Our task is to locate the biaxial strain in the (0001) plane that brings the density of K2NaCl3 (P-3m1) to 2.00 g/cm³, within 0.01 g/cm³, by means of PBE calculations in CP2K. Calculations are available only at the following settings: -2.4, -1.2, 0, +1.2 and +2.4 %.

A first calculation at 0 % gives a value of 1.97 g/cm³. Because stretching a crystal usually lowers its density, a result that is too low tells us on which side of the current setting to look. The next run uses -2.4 % and yields 2.03 g/cm³. Drawing a straight line through the two most recent points, we expect the target at roughly -1.2 %. The closest setting we can use is -1.2 %. It gives 2.00 g/cm³. The result therefore meets the target within the tolerance. In total, three runs were needed.